### Screening crystals that contain silver by effective electron mass

Which of 15 crystals that contain silver has an effective electron mass of 0.09 mₑ, within 0.01 mₑ? We calculate the effective electron mass for one candidate at a time with HISS in the unnamed plane-wave code. The table below shows the band gap of each candidate, as found in earlier calculations.

```
candidate      structure  band gap (eV)
LiGa2AgSe4           I-4           2.83
KMnAgCl6            P312           1.87
Zn2AlAgTe4         I-42m           2.42
Ga2CuAgTe2SeS         P1           1.79
MgAg2SiSe4         I-42m           2.28
FeAg2GeSe4        Pmn2_1           1.63
MgCuAgSiSe4          I-4           2.40
MgAg2SnTe3S           Cc           1.23
Ag3P           ReO3 type           2.10
Ag2HgSnTe3S           Cc           0.68
Ga2CuAgTe2S2          C2           1.88
Mg2GaAgTe4         I-42m           2.57
CdCuAgGeTe4          I-4           0.99
GaInAg2TeSe3          P1           1.60
Mg2AlAgSe4         I-42m           3.35
```

Earlier results on crystals that contain silver show band gap and effective electron mass rising together in most cases. So a larger band gap points to a larger effective electron mass. KMnAgCl6 is tried first. Its effective electron mass is 4.43 mₑ. This lies above the target. We move to a smaller band gap and pick Ag2HgSnTe3S (0.68 eV). It gives 0.09 mₑ. This is the crystal we looked for.